The aim here is a density of 8.345 g/cm³ for GdCuSb2 (P4/nmm), to within 0.007 g/cm³, by adjusting the biaxial strain in the (100) plane. Each trial is a calculation with PBE in VASP. The calculations can only be carried out at a fixed set of settings, namely -1.5, -1, -0.5 and 0 %.

At 0 %, the starting point, the result is 8.254 g/cm³.

With the current result too low, physics offers a clear hint: stretching a crystal usually lowers its density. Following that hint, the search moves to −1 %, which gives 8.347 g/cm³. This result is within the tolerance, which brings the search to an end.